We look for the share of Bi replaced by Sb that gives GeSnBi4Se8 (single layer) a lattice parameter b of 6.9660 Å, within 0.0050 Å. Each run is an LDA calculation in CP2K 2026.2. Runs were possible at a fixed set of settings only. These were 0, 25, 50, 75 and 100 %.

A first calculation at 50 % gives 6.9554 Å. That is too low. One run does not show which way to go, so we try 100 %. It gives 6.8814 Å. That step went the wrong way. So we try 25 %, on the other side. It gives 6.9789 Å. Between 25 % and 50 % there are no other settings to try. Their results fall on either side of 6.9660 Å, but neither is close enough. The nearer one is 50 %, which gives 6.9554 Å. A straight line between the two results crosses the target at about 39 %.